At what share of Gd replaced by Li does the mean nearest-neighbour distance of GdAg (CsCl type) come to 3.00 Å, within 0.02 Å? To find out, calculations were run with PBEsol in VASP. Calculations are available only at the settings 0, 25, 50, 75 and 100 %.

The first run, at 25 %, gives 3.07 Å. This is too high. A single run does not show which way the setting should move, so a second run is made at 50 %. It gives 2.99 Å. That result is within the tolerance, and the search is complete after two runs.